The question here is which strain along [001] under uniaxial stress gives MnAu4O4 (I-42m) a transverse strain of 0.61 %, within 0.06 %. It is answered by a series of PBE calculations in GPAW. Calculations are available only at the settings -1.5, -0.75, +0.75 and +1.5 %.

The initial run is made at −0.75 % and gives 0.30 %.

It is established that a crystal that is stretched in one direction usually shrinks across it. Since the value so far is too low, the search moved to −1.5 %, where the calculation gave 0.60 %. The target is met at −1.5 %, where the calculation gives 0.60 %. This took two runs.